Which of 10 crystals that contain germanium has a volume per atom of 12.4 Å³, within 0.5 Å³? The volume per atom is calculated with PBE in VASP 6.6.1, one candidate at a time. Known values of mean atomic mass for the candidates:

```
candidate   structure  mean atomic mass (u)
ZnGeO3           C2/m                  37.2
TaCo6Ge6       P6/mmm                  74.6
GeSeS            Imma                  61.2
TiGe2SnO6      P4/mmm                  40.8
Cr3GeN           R-3m                  48.5
PdPtSiGe       Pmc2_1                 100.6
GeSn6C5          P31m                  70.4
Cu2GePbSe4        I-4                  90.4
Ge4TeSeS2       I-4m2                  70.2
ZrTiGe2          Amm2                  71.1
```

The choice is guided by earlier results for crystals that contain germanium: where the mean atomic mass is higher, the volume per atom is mostly larger as well.

1. First comes GeSeS, which gives 21.9 Å³.
2. This is more than the target, which points toward a lower mean atomic mass. ZnGeO3, with 37.2 u, gives 11.0 Å³.
3. Linear estimate from the last two results: a mean atomic mass of about 40.3 u. Next is TiGe2SnO6, nearest at 40.8 u, giving 12.6 Å³.

Being close enough to 12.4 Å³, this crystal ends the search.